### Biaxial strain in the (001) plane as a means of setting the strain normal to the plane of TiTaNbCo9 (P4mm)

The aim is to find, by calculation with PW91 in SIESTA, the biaxial strain in the (001) plane for which the strain normal to the plane of TiTaNbCo9 (P4mm) equals 2.1 % within 0.2 %. Calculations are available at -2, -1, +1 and +2 % and at no other settings.

A first calculation is made at +1 % and returns -1.0 %. The value so far is too low. Since a crystal that is stretched in a plane usually gets thinner across it, the next setting is -2 %, which gives 2.1 %. With this result inside the tolerance, the search stops here, having taken two runs.